The question is which pressure brings the minimum direct gap of PtSn3Se2S6 (Cm) to 0.66 eV, within 0.01 eV. Each run uses PBEsol in GPAW. Structures were relaxed beforehand with r2SCAN+D3(BJ). Runs can be made at 0, 1, 2 and 3 GPa and at no other settings.

A first calculation at 0 GPa yields 0.62 eV.

The first run used the extreme setting and gave a value that is too low, so only settings on one side remain. The next is 2 GPa, which gives 0.69 eV.

A linear estimate from the last two runs puts the target near 1.1 GPa. The closest setting, 1 GPa, yields 0.66 eV.

The result lies within tolerance, and the search is complete after three runs.